The target is a shortest interatomic distance of 2.917 Å ± 0.002 Å for Mg2Sn (Fm-3m). The isotropic strain is varied, and each setting is evaluated with PBE in the unnamed plane-wave code. The runs are restricted to the settings -1.15, -0.86, -0.74 and 0 %.

An initial calculation at 0 % resulted in 2.951 Å. It is known that stretching the lattice lengthens the bonds. Because the current value is too high, -0.74 % was chosen next, and it yielded 2.930 Å.

From a straight line through the last two points, the target is expected at approximately -1.20 %, so the nearest available setting, -1.15 %, was used next, giving 2.918 Å. The target of 2.917 Å is thereby met within the tolerance, and the search was stopped.